**A search through crystals that contain oxygen for a given band gap**

We search 11 crystals that contain oxygen for a band gap of 0.865 eV, within 0.100 eV. Each candidate needs its own calculation. These use PBEsol in VASP 6.6.1.

Earlier calculations give the formation energy of every candidate. These values are listed below.

| candidate | structure | formation energy (eV/atom) |
|---|---|---|
| ZnCr2O4 | I4_1/amd | -1.9266 |
| HfTi2O6 | I4/mmm | -3.1213 |
| SrHgO2 | Pnma | -1.6257 |
| Mg2ZrO4 | I-42d | -2.9320 |
| ZnSiH2O4 | Pm | -1.8045 |
| ZrNb3O8 | Pmm2 | -2.7055 |
| CaPb2O5 | C2/c | -1.4042 |
| MgAs2O6 | P4_2/mnm | -1.6306 |
| Cs2GePbO4 | C2 | -1.5428 |
| Cu3IO | Pm-3m | -0.0645 |
| LaCrBiO | P4/nmm | -1.4181 |

For crystals that contain oxygen, earlier results link two properties. A higher formation energy mostly comes with a smaller band gap. We pick candidates with this in mind.

We start with ZnSiH2O4. The result is 3.265 eV. The last result is too high. We therefore try Cu3IO, whose formation energy of -0.0645 eV/atom is higher. This gives 0.000 eV. This is too low. So we pick a crystal with a lower formation energy: CaPb2O5, with -1.4042 eV/atom. It gives 0.449 eV. Too low. We move to a lower formation energy and choose MgAs2O6 (-1.6306 eV/atom). The result is 0.675 eV. The search ends here without a match. Based on the results so far and the rule that guided the search, the wanted crystal should have a formation energy between -1.8045 eV/atom and -1.6306 eV/atom. None of the untried candidates has a formation energy in that range. The closest result was that of MgAs2O6, with 0.675 eV. The search took four runs in total.